The question is which of these 9 crystals with the half-Heusler structure that contain silicon has an effective electron mass of 0.19 mₑ, within 0.03 mₑ. The effective electron mass is calculated with PBEsol in VASP, one candidate at a time. The minimum direct gap of each candidate is already known from earlier calculations:

```
candidate  minimum direct gap (eV)
TaIrSi                        1.38
ScAuSi                        1.61
VCoSi                         0.99
TiNiSi                        1.26
HfNiSi                        1.08
NbCoSi                        1.13
NbRhSi                        0.76
HfPdSi                        1.44
HfPtSi                        2.14
```

The choice follows a trend seen in earlier results for crystals with the half-Heusler structure that contain silicon: those with a larger minimum direct gap mostly have a larger effective electron mass as well.

Starting with TaIrSi, the calculated effective electron mass is 0.25 mₑ.

That is too high, so the next pick has a smaller minimum direct gap: TiNiSi, with 1.26 eV. It gives 0.85 mₑ.

TiNiSi broke the rule of thumb and moved the result away from the target, so more than the minimum direct gap is involved. The search continues. To bring the value down, the next candidate has a smaller minimum direct gap: NbRhSi (0.76 eV). The result is 0.17 mₑ.

That is within the tolerance, so this crystal is the one being looked for.